We sought the strain along [0001] under uniaxial stress at which the volume per atom of AlGaSbAs (R3m) reaches 25.469 Å³ to within 0.030 Å³, using PBEsol calculations in GPAW. Runs are available at -2, -1, 0, +1 and +2 % and at no other settings.

The first calculation, at -1 %, gave 25.610 Å³.

It is known that stretching a crystal usually gives it more volume. With the current value too high, the search moved to -2 %, where the result was 25.463 Å³.

With this value inside the tolerance, the search was concluded.

Interpolating the results, a value of exactly 25.469 Å³ would be expected at approximately -1.96 %.